The task is to find, among 10 films with (110) faces that contain palladium, one with a maximum atomic spin moment of 1.973 μB, within 0.100 μB. Candidates are calculated one after another with PBE in VASP. The table below gives the density of states near the Fermi level for each candidate, taken from earlier calculations.

| candidate | crystal structure | film | DOS within 0.2 eV of the Fermi level (states/eV per atom) |
|---|---|---|---|
| NiAu2Pd(110) | P4/mmm | 4.1 Å | 1.31 |
| NiPdPt2(110) | Pmmm | 8.9 Å | 1.69 |
| FePd3(110) | Pmmm | 6.7 Å | 1.01 |
| MnCoPd2(110) | Pmmm | 4.4 Å | 1.03 |
| Co2Pd(110) | I4/mmm | 5.6 Å | 1.14 |
| MnAlNiPd(110) | P4mm | 4.2 Å | 0.56 |
| FeCoPd2(110) | Pmmm | 8.8 Å | 0.96 |
| Ni5Pd2(110) | – | 9 Å, Pd at the surface | 1.63 |
| Ni2Pd7(110) | – | 12 Å, Ni at the surface | 1.56 |
| Ni2PdPt(110) | Pmmm | 4.3 Å | 1.80 |

Earlier results for films with (110) faces that contain palladium show that those with a higher density of states near the Fermi level mostly have a smaller maximum atomic spin moment, and we use this to guide the choice. The search begins with Ni2Pd7(110), for which the maximum atomic spin moment is 1.013 μB. The value is too low. NiAu2Pd(110), whose density of states near the Fermi level is lower at 1.31 states/eV per atom, comes next and gives 0.756 μB. Contrary to the rule of thumb, NiAu2Pd(110) takes us away from the target. More than the density of states near the Fermi level is at play, so the search continues. Since the result is below the target, the next candidate should have a lower density of states near the Fermi level. We choose FeCoPd2(110) (0.96 states/eV per atom), which gives 3.081 μB. A linear estimate from the last two results places the target near a density of states near the Fermi level of 1.13 states/eV per atom. The nearest remaining candidate is Co2Pd(110) (1.14 states/eV per atom), which yields 1.951 μB. This crystal therefore meets the target of 1.973 μB, and the search is complete.